Which of 12 crystals that contain tungsten has a formation energy of -2.228 eV/atom, within 0.090 eV/atom? To find out, we run PBE calculations in the unnamed code, one candidate per run.

The table below lists the mean nearest-neighbour distance of each candidate, known from earlier calculations.

| candidate | structure | mean nearest-neighbour distance (Å) |
|---|---|---|
| Co3Ni2W2 | I4mm | 2.52 |
| W2MoS9 | Cmmm | 2.34 |
| WO3 | P-42_1m | 1.80 |
| ZrGa2WO8 | Amm2 | 1.82 |
| WMo | Cmmm | 2.74 |
| WSiGe | P4/mmm | 2.65 |
| Ti3WO8 | P1 | 1.97 |
| TiWSiC | R3m | 2.25 |
| CrAl10W | P312 | 2.72 |
| WAs2 | C2/m | 2.57 |
| Nb2CrWN2 | P4mm | 2.12 |
| WMoS6 | P4/mmm | 2.34 |

Going by earlier results for crystals that contain tungsten, those whose mean nearest-neighbour distance is larger mostly have a formation energy that is higher. That steers the next pick. Starting with Nb2CrWN2, we get a formation energy of -0.753 eV/atom. The result exceeds the target, and the search turns to a smaller mean nearest-neighbour distance. The choice is WO3, at 1.80 Å, which yields -2.170 eV/atom. So this is the crystal we were looking for.